**Selecting from crystals that contain iodine a crystal with a chosen maximum zone-centre phonon frequency without LO shift**

The task is to find which of 13 crystals that contain iodine has a maximum zone-centre phonon frequency without LO shift of 302 cm⁻¹, within 9 cm⁻¹. The maximum zone-centre phonon frequency without LO shift is calculated with PBEsol in SIESTA, one candidate at a time. For each candidate, the volume per atom is already known from previous calculations, and the table below gathers them.

```json
[
  {"candidate": "CuAsPI (Pmm2)", "volume per atom (Å³)": 20.812},
  {"candidate": "AgAuI2 (P3m1)", "volume per atom (Å³)": 34.058},
  {"candidate": "Na2AgI3 (P-3m1)", "volume per atom (Å³)": 31.011},
  {"candidate": "Ba2PI (R-3m)", "volume per atom (Å³)": 38.866},
  {"candidate": "RbICl2 (R-3m)", "volume per atom (Å³)": 32.061},
  {"candidate": "Li4IN (R-3m)", "volume per atom (Å³)": 15.641},
  {"candidate": "Ag2I3 (R-3c)", "volume per atom (Å³)": 30.991},
  {"candidate": "CsCuICl (P4/mmm)", "volume per atom (Å³)": 37.816},
  {"candidate": "Cu3IO (Pm-3m)", "volume per atom (Å³)": 14.570},
  {"candidate": "NaAg3I4 (P-43m)", "volume per atom (Å³)": 36.374},
  {"candidate": "Zn2PI (P3m1)", "volume per atom (Å³)": 25.273},
  {"candidate": "NaSnIBr2 (P4/mmm)", "volume per atom (Å³)": 39.860},
  {"candidate": "KCdI3 (cubic perovskite)", "volume per atom (Å³)": 41.112}
]
```

For crystals that contain iodine, previous results indicate that the volume per atom and the maximum zone-centre phonon frequency without LO shift tend to move in opposite directions, those with a larger volume per atom mostly having a lower maximum zone-centre phonon frequency without LO shift. We use this to pick candidates.

1. The search starts with Li4IN. Its maximum zone-centre phonon frequency without LO shift is 658 cm⁻¹.
2. This is too high, so the next candidate should have a larger volume per atom: CsCuICl, with a volume per atom of 37.816 Å³. It gives 278 cm⁻¹.
3. A linear estimate from the last two results places the target near a volume per atom of 36.415 Å³. The closest candidate left is NaAg3I4, with 36.374 Å³. It yields 163 cm⁻¹.
4. With NaAg3I4 the value moved the wrong way. The volume per atom guides the search, but it does not decide everything, and we carry on. Since the value is too low, the next candidate is Ag2I3, with a smaller volume per atom of 30.991 Å³. Its result is 132 cm⁻¹.
5. Contrary to the rule of thumb, Ag2I3 lies further from the target. Evidently the volume per atom is not the whole story, and we continue. Since the value is too low, the next candidate is CuAsPI, with a smaller volume per atom of 20.812 Å³. Its result is 296 cm⁻¹.

CuAsPI meets the target with 296 cm⁻¹, after five runs.